A density of 4.515 g/cm³, within 0.070 g/cm³, is the target for a search among 13 crystals of space group C2/m that contain oxygen. Each candidate is calculated in turn with PBEsol in VASP. For every candidate, the mean atomic mass is available in advance, as listed here.

\begin{tabular}{lr}
\hline
candidate & mean atomic mass (u) \\
\hline
AlFe2BiO6 & 44.4 \\
CuCrO2 & 36.9 \\
Mg2ZnO3 & 27.0 \\
Sr2ZrHfO6 & 54.1 \\
TiZnO3 & 32.2 \\
Mg2Sb2O7 & 36.7 \\
LaAlO3 & 42.8 \\
ScTaO4 & 48.3 \\
Ge2OF5 & 32.0 \\
ZnGe2O3 & 43.1 \\
Fe2P2O7 & 26.0 \\
LaY2Cu3O6 & 50.3 \\
Mg8ZnCdO10 & 26.6 \\
\hline
\end{tabular}

The choice is guided by earlier results for crystals of space group C2/m that contain oxygen, in which a higher mean atomic mass mostly came with a higher density.

1. A value of 5.835 g/cm³ is calculated for the first candidate, CuCrO2.
2. With the result too high, Fe2P2O7 is calculated next, as its mean atomic mass of 26.0 u is lower. The value obtained is 3.963 g/cm³.
3. A straight line through the last two results puts the target at a mean atomic mass of about 29.2 u. Of the remaining candidates, Mg2ZnO3 comes nearest (27.0 u) and gives 4.733 g/cm³.
4. As the last value lies above the target, Mg8ZnCdO10, with a lower mean atomic mass of 26.6 u, follows. It yields 4.508 g/cm³.

For Mg8ZnCdO10, the 4.508 g/cm³ obtained lies within the tolerance, so Mg8ZnCdO10 is taken as the answer.